### Finding the biaxial strain in the (001) plane at which SeO2 (Pmc2_1) reaches a target minimum direct gap

For SeO2 (Pmc2_1), the biaxial strain in the (001) plane is sought at which the minimum direct gap comes to 3.685 eV, with a tolerance of 0.020 eV. Each run is a PBEsol+D3(BJ) calculation in GPAW with local orbitals. Structural relaxation preceded these calculations and was performed with PBE+D3(BJ). Calculations are available only at -1, 0, +1 and +2 %.

Beginning at 0 %, the calculation returns 3.564 eV. The result lies below the target. To find out which way to move, a second run is made at +2 %, giving 3.312 eV. A straight line through the previous two results crosses the target at about -1.0 %. Taking the nearest available setting, -1 %, yields 3.694 eV. This lies within the tolerance, and the search ends after three runs.